The question is which of 13 crystals that contain arsenic has an effective electron mass of 0.564 mₑ. A tolerance of 0.030 mₑ is allowed. Each candidate is calculated one at a time with PBEsol in CP2K 2026.2. A separate relaxation with r2SCAN gave the crystal structures.

From earlier calculations we have the following minimum direct gaps.

```json
[
  {"candidate": "CsAsF6", "structure": "R-3", "minimum direct gap (eV)": 5.6},
  {"candidate": "NaAsNF", "structure": "R3m", "minimum direct gap (eV)": 2.1},
  {"candidate": "Al3AsP2", "structure": "P-4m2", "minimum direct gap (eV)": 1.4},
  {"candidate": "BaBiAsO6", "structure": "P312", "minimum direct gap (eV)": 2.0},
  {"candidate": "AlBAs2", "structure": "I2_12_12_1", "minimum direct gap (eV)": 0.8},
  {"candidate": "AlGa3As3P", "structure": "Amm2", "minimum direct gap (eV)": 0.8},
  {"candidate": "TlAsF6", "structure": "R-3", "minimum direct gap (eV)": 4.8},
  {"candidate": "RbAsF6", "structure": "R-3", "minimum direct gap (eV)": 5.5},
  {"candidate": "CaBiAsO6", "structure": "P312", "minimum direct gap (eV)": 2.1},
  {"candidate": "Al2In3As3P2", "structure": "Cm", "minimum direct gap (eV)": 0.8},
  {"candidate": "Al2In3As3P2", "structure": "R3m", "minimum direct gap (eV)": 0.6},
  {"candidate": "Al5B2As7", "structure": "R3m", "minimum direct gap (eV)": 0.4},
  {"candidate": "LiAsF6", "structure": "R-3", "minimum direct gap (eV)": 5.6}
]
```

Earlier results for crystals that contain arsenic show a pattern. Those with a larger minimum direct gap mostly have a larger effective electron mass. This guides the choice. The first calculation is for RbAsF6. It yields 0.866 mₑ. Too high. The next candidate needs a smaller minimum direct gap. We take TlAsF6, at 4.8 eV. The result is 0.907 mₑ. This result of TlAsF6 runs against the guide. So the minimum direct gap is not the only thing that counts. We go on with the search. Since the value is above the target, the search moves to a crystal with a smaller minimum direct gap, namely NaAsNF (2.1 eV), which gives 0.564 mₑ. That is the crystal we wanted. The search took three runs.